Tuning the density of Li9Sn4 (P6_3/mmc) through the biaxial strain in the (0001) plane

To find the biaxial strain in the (0001) plane at which Li9Sn4 (P6_3/mmc) attains a density of 3.571 g/cm³, within 0.008 g/cm³, we performed a series of PET-MAD-S 1.6 calculations with UPET. Since runs are possible only at -0.8, 0, +0.8 and +1.6 %, the answer is restricted to these values.

The search started from +1.6 %, which gives a value of 3.516 g/cm³. It is known that stretching a crystal usually lowers its density. As the current result was too low, this pointed to +0.8 % as the next setting, and the run there gave 3.571 g/cm³. This is close enough to the target of 3.571 g/cm³ to fall within the tolerance, which ended the search.